# Adjustment of the volume per atom of Cr2AlB2 (Cmmm) by variation of the biaxial strain in the (100) plane

The volume per atom of Cr2AlB2 (Cmmm) is to be brought to 9.329 Å³, within 0.010 Å³, by choice of the biaxial strain in the (100) plane. Runs at several settings are calculated with PET-OMat-S in UPET. Only the settings -1, -0.5, 0, +0.5 and +1 % can be used for the runs.

A first run at 0 % gives 9.427 Å³. Because stretching a crystal usually gives it more volume, a value that is too high indicates on which side the next setting should lie. The setting −1 % was taken and yielded 9.299 Å³. The target lies between the results at −1 % and 0 %, so −0.5 % is tried next. It gives 9.356 Å³. Since no setting lies between −1 % and −0.5 %, and neither of their results is within the tolerance of the target, the search stops here. The target of 9.329 Å³ is bracketed by the two results. The closest result is 9.356 Å³, at −0.5 %, and a straight-line estimate gives about −0.74 % for 9.329 Å³.